This search looks among 14 crystals that contain phosphorus for a bulk modulus of 63.2 GPa within 2.0 GPa. Candidates are taken one by one, and each is calculated with PET-OMat-S in UPET. The mean nearest-neighbour distance of each candidate is known from earlier calculations and is listed in the table below.

<table>
<tr><th>candidate</th><th>structure</th><th>mean nearest-neighbour distance (Å)</th></tr>
<tr><td>In4SbP3</td><td>P3m1</td><td>2.61</td></tr>
<tr><td>ZnGeAsP</td><td>R3m</td><td>2.41</td></tr>
<tr><td>Ga3InSbP3</td><td>Pmm2</td><td>2.46</td></tr>
<tr><td>MgCdPCl</td><td>Pmm2</td><td>2.50</td></tr>
<tr><td>Ga3SbAsP</td><td>Imm2</td><td>2.50</td></tr>
<tr><td>TaNbP8</td><td>P4/mmm</td><td>2.32</td></tr>
<tr><td>Al8SbP7</td><td>Cm</td><td>2.39</td></tr>
<tr><td>CaMg2P2</td><td>P-3m1</td><td>2.66</td></tr>
<tr><td>GaIn2As2P</td><td>Immm</td><td>2.69</td></tr>
<tr><td>Cu6AsP3</td><td>R-3m</td><td>2.33</td></tr>
<tr><td>Al3AsP2</td><td>P3m1</td><td>2.40</td></tr>
<tr><td>In4SbAs2P</td><td>Cmmm</td><td>2.83</td></tr>
<tr><td>Ga4SbAsP2</td><td>Amm2</td><td>2.45</td></tr>
<tr><td>NiAgP</td><td>Pnma</td><td>2.43</td></tr>
</table>

For crystals that contain phosphorus, earlier results suggest that the bulk modulus is mostly lower where the mean nearest-neighbour distance is larger. We use this as a guide. The search begins with Cu6AsP3, for which the bulk modulus is 96.2 GPa. The value is too high. MgCdPCl, whose mean nearest-neighbour distance is larger at 2.50 Å, comes next and gives 29.1 GPa. We next take ZnGeAsP, whose mean nearest-neighbour distance of 2.41 Å is closest to the linear estimate of 2.41 Å from the last two results. It gives 59.4 GPa. From a straight line through the two most recent results, the target corresponds to a mean nearest-neighbour distance of about 2.40 Å. The closest remaining crystal is Al3AsP2 (2.40 Å), with a result of 76.6 GPa. The outcome of this search is negative. Based on the results in hand and on the rule that steered the choice of candidates, we expected the right crystal to have a mean nearest-neighbour distance somewhere between 2.40 Å and 2.41 Å. The remaining candidates all lie outside that range, so no further run was set up. Of the crystals computed, ZnGeAsP gave the nearest value, 59.4 GPa.